Calculations with PBEsol in VASP were run for HfW3O8 (C2/m) to find the share of W replaced by Ta giving a volume per atom of 11.9 Å³, within 0.1 Å³. Runs could be carried out only at 0, 33.3, 66.7 and 100 %.

Starting at 66.7 %, the calculation returned 11.7 Å³. This came out too low, but one run alone did not show the direction, so a second run followed at 100 %, giving 11.9 Å³. This was close enough to the target, and we stopped the search at that point.